The aim here is to find the uniaxial strain along z at which the shortest interatomic distance of SiO2 (rutile) equals 1.785 Å to within 0.002 Å. The calculations use PBEsol as implemented in the unnamed plane-wave code. Calculations are available only at 0, +0.6, +1.2, +1.8, +2.4 and +3 %.

The first run, at 0 %, gives 1.765 Å. So far the value is too low. It is known that stretching a crystal usually moves its atoms apart. The next run accordingly used +1.8 % and obtained 1.784 Å. The result is close enough to 1.785 Å to lie within the tolerance, so the search stops here.